One by one, 11 point defects in crystals that contain titanium are calculated with HSE06 in the unnamed code, with the goal of finding a maximum gap near the Fermi level of 1.544 eV within 0.200 eV.

The distance to the site's neighbours of every candidate is already known from earlier calculations and is collected below.

```
candidate   crystal structure                      defect  mean distance to neighbours (Å)
Ti4Bi2O11                C2/m   P-doped, cell of 34 atoms                           2.1984
TiS2                    Fd-3m                    12.5% Se                           2.5552
Sr3Ti2O7               I4/mmm  Se-doped, cell of 48 atoms                           2.4101
BaTiO3                   Amm2                    12.5% Zr                           2.0941
Ti3PbO7                P2_1/m  Ag-doped, cell of 44 atoms                           2.2696
TiZnO3                    R-3  Cd-doped, cell of 40 atoms                           2.2582
CaTiO3                   Pnma   S-doped, cell of 40 atoms                           2.2848
MgTiNi2Sb2              I-42d                    12.5% Te                           2.8283
TiO2                 I4_1/amd  As-doped, cell of 30 atoms                           2.4307
MgTi2O5                  Cmcm  Zr-doped, cell of 48 atoms                           2.0745
TiAl2O5                  Cmcm  Se-doped, cell of 48 atoms                           2.3531
```

Earlier results give a useful pointer here: among point defects in crystals that contain titanium, those with a larger distance to the site's neighbours tend, in most cases, to have a smaller maximum gap near the Fermi level.

We begin with BaTiO3 with 12.5% Zr, for which the calculation gives 3.923 eV.

As the value is too high, the next candidate should have a larger distance to the site's neighbours. For Se-doped Sr3Ti2O7, with 2.4101 Å, the calculation gives 2.676 eV.

Being above the target, this result leads us to TiS2 with 12.5% Se, which has a larger distance to the site's neighbours of 2.5552 Å. The calculation returns 0.581 eV.

From a linear estimate based on the last two results, the target should lie at a distance to the site's neighbours near 2.4885 Å. The nearest remaining candidate, As-doped TiO2 at 2.4307 Å, gives 1.621 eV.

That crystal meets the target within the tolerance, so the search concludes here, having taken four runs.